Here we search for the biaxial strain in the (0001) plane at which the strain normal to the plane of VCrS4 (P-6m2) equals -0.637 % to within 0.060 %, using PBE+D3(BJ) in GPAW 26.7.0. The settings we can compute are limited to -1.5, -0.75, +0.75 and +1.5 %.

To begin with, we calculate at +0.75 % and get -0.293 %. So far the result is too high. We know that a crystal that is stretched in a plane usually gets thinner across it, and that points the search toward +1.5 %. The run with +1.5 % gave -0.625 %. That falls within the tolerance, which finishes the search after two runs.